**A target density among crystals that contain nitrogen**

Calculations with PET-OMat-S+D3(BJ) in UPET 0.3.1 are used to find which of 10 crystals that contain nitrogen reaches a density of 4.8 g/cm³, within 0.2 g/cm³. We go through the candidates one by one.

The table below gives the mean atomic mass of each candidate, which is known in advance.

| candidate | structure | mean atomic mass (u) |
|---|---|---|
| Sc2InN3 | P-3m1 | 41.13 |
| ScAlGaN3 | P3m1 | 30.61 |
| Zr2BrN2Cl | Pmm2 | 54.30 |
| Li2ZrN2 | P-3m1 | 26.62 |
| H4C9N2O | C2/m | 9.76 |
| NiH12C12N2Cl4 | P-1 | 12.41 |
| Sc3Al2N5 | I4/mmm | 25.89 |
| Hg2BrN | R3m | 123.77 |
| GaAlN2 | P3m1 | 31.18 |
| InAlN2 | Cm | 42.45 |

We can make use of earlier results for crystals that contain nitrogen. In those, the mean atomic mass and the density mostly rise together, so a higher mean atomic mass points to a higher density. First in line is Sc2InN3. The calculated density is 5.8 g/cm³. Too high. To bring the value down, we move to a lower mean atomic mass. The next candidate is Sc3Al2N5 with 25.89 u, and it gives 4.2 g/cm³. A linear estimate from the last two results points to a mean atomic mass of about 31.61 u. Among the remaining crystals, GaAlN2 is closest at 31.18 u, and it yields 4.7 g/cm³. That value is near enough to the target, and we stop here with this crystal.